Which of 11 films with (100) faces has an ionisation energy of 8.35 eV, within 0.10 eV? The ionisation energy is calculated for one candidate at a time with HSE06@PBE in GPAW 26.7.0. All structures were taken after a relaxation with PBEsol. The table lists the band gap of every candidate, taken from earlier calculations.

\begin{tabular}{lrrr}
\hline
candidate & crystal structure & film & band gap (eV) \\
\hline
HfSnS4(100) & P2\_1 & 6.2 Å & 2.452 \\
TaNO(100) & C2/m & 6.2 Å & 3.834 \\
MgSiO3(100) & – & 10 Å, Si at the surface & 5.016 \\
Hf5S2O8(100) & – & 12 Å, S at the surface & 2.665 \\
SnSiO4(100) & P-42\_1m & 4.5 Å & 4.477 \\
KNa2H3S3(100) & – & 11 Å, K at the surface & 3.897 \\
HfO2(100) & Pca2\_1 & 7.8 Å & 5.928 \\
Si3GeSn2(100) & Imm2 & 8.2 Å, H-capped & 1.510 \\
AlGa2SbAs2(100) & Pmn2\_1 & 6.2 Å & 0.671 \\
ZrHfO4(100) & Pmmn & 7.1 Å & 5.413 \\
Ga2O3(100) & C2/m & 17.9 Å & 3.981 \\
\hline
\end{tabular}

Earlier results for films with (100) faces show that those with a larger band gap mostly have a higher ionisation energy. This guides the choice among the candidates. First comes ZrHfO4(100), whose ionisation energy is 7.01 eV. Too low. The next candidate should have a larger band gap, so we take HfO2(100) (5.928 eV). Its result is 8.45 eV. This result lies within the tolerance, which identifies the crystal being searched for.